For NaYS2 (R-3m), the Debye temperature should reach 281 K, within 4 K. The share of Y replaced by Lu needed is found with PET-OMAD-S in UPET. The choice is limited to 0, 33.3, 66.7 and 100 %, since runs are possible only there.

The search starts at 33.3 %, which gives 310 K. The value is too high. With one run the direction is unknown, so a second is made at 66.7 %, giving 279 K. That lies close enough to the target of 281 K, and the search stops here.